Adjusting the biaxial strain in the (001) plane to set the volume per atom of Ca3PbF8 (Pm-3m)

The task here is to find the biaxial strain in the (001) plane at which the volume per atom of Ca3PbF8 (Pm-3m) comes to 14.2 Å³, within 0.1 Å³. We answer it by calculation with r2SCAN in the unnamed code. Only a discrete set of settings can be examined here, namely -0.8, 0, +0.8 and +1.6 %.

Starting at 0 %, we find 14.4 Å³.

The value so far is too high. Since stretching a crystal usually gives it more volume, the next setting lies on the side that corrects this, and it is -0.8 %. It gives 14.2 Å³.

At -0.8 % we obtain 14.2 Å³, which meets the target of 14.2 Å³. The search took two runs.